Selecting from crystals that contain tantalum by longitudinal speed of sound

Among 13 crystals that contain tantalum, one with a longitudinal speed of sound of 6.757 km/s within 0.060 km/s is sought. PET-MAD-S 1.6 calculations in UPET, one candidate at a time.

Already known mean atomic mass per candidate:

| candidate | structure | mean atomic mass (u) |
|---|---|---|
| TaC | rock salt | 96.48 |
| TaWSi2Ge2 | P4mm | 94.37 |
| TaNbC2 | C2/m | 74.47 |
| TaV2 | cubic Laves | 94.28 |
| TaVAl6 | P4/mmm | 49.22 |
| HfTa2Si6 | C222 | 78.77 |
| TaV2C3 | Immm | 53.14 |
| Ta5NbV2C8 | P2/m | 74.73 |
| Zr3TaSi3Ge | Pm | 76.44 |
| Hf2TiTaNbC5 | Imm2 | 73.88 |
| Ta2WMoCN | P2/m | 111.28 |
| TaNbN2 | P-6m2 | 75.47 |
| TaWGe | P3m1 | 145.81 |

Previous results for crystals that contain tantalum mostly pair a higher mean atomic mass with a lower longitudinal speed of sound, and candidates are chosen accordingly. For Hf2TiTaNbC5, the first candidate, longitudinal speed of sound is 6.672 km/s. Since the target is undershot, the next candidate is TaV2C3, whose mean atomic mass is lower at 53.14 u, and it returns 6.739 km/s. Match found after two runs: this crystal meets 6.757 km/s within tolerance.